## Reaching a wanted lattice parameter c in MgTi2NiO6 (R3): a scan of the pressure

Calculations with PET-OMat-S in UPET are used to find the pressure at which MgTi2NiO6 (R3) has a lattice parameter c of 13.7371 Å, to within 0.0100 Å. At settings other than 0, 2.5, 5 and 7.5 GPa, no runs could be done.

The search begins at 0 GPa, and the result there is 14.0037 Å. Up to this point the value was too high. It is known that pressure usually shortens the lattice parameters, so the search moved to 5 GPa and obtained 13.8174 Å. From a straight line through the last two runs, the target should be reached near 7.2 GPa. The run at 7.5 GPa, the nearest available setting, gives 13.7329 Å. This meets the target within the tolerance, which ended the search.

The runs described so far are summarised below in the order in which they were made.

```
pressure (GPa)    c (Å)
0               14.0037
5               13.8174
7.5             13.7329
```